Which of the crystals of space group I4/mmm has the wanted elastic constant C11

Target: elastic constant C11 equal to 238.9 GPa within 10.0 GPa, among 11 crystals of space group I4/mmm. Method MACE-MPA-0, code MACE, one candidate per run.

The table lists the mean nearest-neighbour distance for each candidate, from previous calculations.

<table>
<tr><th>candidate</th><th>mean nearest-neighbour distance (Å)</th></tr>
<tr><td>V7Co</td><td>2.55</td></tr>
<tr><td>Mg4ZnO5</td><td>2.12</td></tr>
<tr><td>YMnBi2</td><td>3.02</td></tr>
<tr><td>Zr2Hf3N5</td><td>2.24</td></tr>
<tr><td>V4Pd5</td><td>2.68</td></tr>
<tr><td>AlPd8</td><td>2.74</td></tr>
<tr><td>Sc3Al2N5</td><td>2.04</td></tr>
<tr><td>Co3Ni2Si10</td><td>2.32</td></tr>
<tr><td>Ag4Hg4Pd</td><td>2.88</td></tr>
<tr><td>Hf2MoSi6</td><td>2.62</td></tr>
<tr><td>BaMg4</td><td>3.19</td></tr>
</table>

Among crystals of space group I4/mmm, a larger mean nearest-neighbour distance has mostly gone with a lower elastic constant C11 in earlier results, so the search uses that. The calculated elastic constant C11 of Sc3Al2N5, the first candidate, is 400.0 GPa. Too high. Moving to a larger mean nearest-neighbour distance, I ran V7Co (mean nearest-neighbour distance 2.55 Å) and got 273.1 GPa. A linear estimate through the last two runs gives about 2.69 Å in mean nearest-neighbour distance. The closest candidate not yet run is V4Pd5, at 2.68 Å. It gives 246.3 GPa. This crystal meets the target within the tolerance. Total: three runs.